### Search for a given electron affinity in films with (100) faces

Target: an electron affinity of 2.09 eV, within 0.10 eV, among 11 films with (100) faces. Candidates are computed in turn with HSE06@PBE in GPAW. Before these calculations, the crystal structures had been relaxed with PBEsol. From earlier calculations, the candidates have the following band gaps:

| candidate | crystal structure | film | band gap (eV) |
|---|---|---|---|
| SrCa2F6(100) | I4/mmm | 7.8 Å | 7.636 |
| AlGaS3(100) | C2/m | 15.1 Å | 1.998 |
| Hf5S2O8(100) | – | 12 Å, S at the surface | 2.665 |
| Zn2GeSn2O8(100) | C2/m | 15.6 Å | 3.445 |
| In2PBr(100) | Pmn2_1 | 8.3 Å | 0.992 |
| MgZnO2(100) | Pmn2_1 | 9.8 Å | 3.882 |
| Zn2CdTe3(100) | I-4m2 | 8.8 Å | 2.421 |
| Ga2O3(100) | C2/m | 11.9 Å | 3.969 |
| CsSrBr3(100) | Pnma | 8.4 Å | 5.362 |
| Cd3Te2Se(100) | Imm2 | 6.8 Å | 2.242 |
| AlGaO3(100) | C2/m | 5.9 Å | 5.005 |

For films with (100) faces, earlier results suggest that the electron affinity is mostly smaller where the band gap is larger, so the choice follows the band gap.

The search starts with AlGaS3(100), which gives 4.99 eV.

The result is too high. Next comes CsSrBr3(100), whose band gap is larger (5.362 eV). It gives 2.04 eV.

CsSrBr3(100) gives 2.04 eV and meets the target, after two runs.